Finding a target minimum direct gap among crystals of three elements

This search looks for a crystal with a minimum direct gap of 6.13 eV, within 0.07 eV, among 8 crystals of three elements. Each candidate in turn gets an M06-SX calculation in VASP. The crystal structures come from a prior relaxation with HSE06.

We already know the mean atomic mass of each candidate. The values follow.

```
candidate  structure  mean atomic mass (u)
Na2CO3      P6_3/mmc                 17.66
ScVO4       I4_1/amd                 26.65
NaNbO3          P4mm                 32.78
CsPbI3          Pnma                144.16
MgCN2           R-3m                 16.08
AgNbO3          P4mm                 49.75
CdGeP2         I-42d                 61.75
VTlF8           Amm2                 40.73
```

Among crystals of three elements, a higher mean atomic mass mostly goes with a smaller minimum direct gap, according to earlier results. The search uses this to choose among the candidates. The search begins with AgNbO3. Its minimum direct gap comes out at 3.85 eV. Since the value is too low, the next choice is MgCN2, with a lower mean atomic mass of 16.08 u. The calculation returns 6.12 eV. With this result, the crystal matches the target, and the search finishes.